I sought, among 12 crystals that contain nitrogen, a crystal with a band gap of 2.761 eV within 0.100 eV. The band gap was computed with RPBE in VASP, one candidate at a time. I did not relax the structures with the method used for the properties but beforehand, with PBEsol. To guide the search, I use the mean atomic mass, which is known for all candidates and given below.

| candidate | structure | mean atomic mass (u) |
|---|---|---|
| RbTiCuN2 | P-4m2 | 45 |
| InAlN2 | Pmc2_1 | 42 |
| HfTiCrN3 | I4mm | 53 |
| AlIn2P2N | P3m1 | 55 |
| Ge2N2O | Cmc2_1 | 38 |
| GaAlN2 | P3m1 | 31 |
| InAlN2 | P3m1 | 42 |
| Lu3InN4 | C2/m | 87 |
| KTiCuN2 | P-4m2 | 36 |
| Ge3Sn3P5N3 | P-6 | 55 |
| AlB3Sb2N2 | R3m | 41 |
| Zr8C3N5 | Cm | 52 |

Earlier results for crystals that contain nitrogen show that those with a higher mean atomic mass mostly have a smaller band gap. I use this to guide the choice of the next candidate.

A first calculation, for InAlN2 (P3m1), gives 0.718 eV. The result is below the target. Moving to a lower mean atomic mass, I took GaAlN2, at 31 u, which gives 2.822 eV. That matches the target of 2.761 eV, and the search among the crystals is complete.